The search covers 9 crystals that contain yttrium and looks for a band gap of 4.23 eV within 0.20 eV. Each candidate is calculated in turn with PBE in CP2K.

Each candidate's mean nearest-neighbour distance, as obtained in earlier calculations, is given here.

```
candidate         mean nearest-neighbour distance (Å)
LuYBiAs (R3m)                                    2.96
CsYSn2O6 (I-42m)                                 2.23
YBi (rock salt)                                  3.18
YAlO3 (R32)                                      2.03
YScAl2N4 (P-42m)                                 2.01
YScTa2O8 (P2)                                    1.97
YAlO3 (Pnma)                                     1.99
YScMn2O6 (P-3m1)                                 1.98
KYTi2O6 (Amm2)                                   2.01
```

Within crystals that contain yttrium, candidates with a larger mean nearest-neighbour distance have mostly shown a smaller band gap in earlier results, which directs the selection.

The first candidate is CsYSn2O6, with a band gap of 0.45 eV.

This is too low, so the next candidate has a smaller mean nearest-neighbour distance: YScTa2O8, with 1.97 Å. It gives 4.19 eV.

The crystal therefore meets the target 4.23 eV, which completes the search.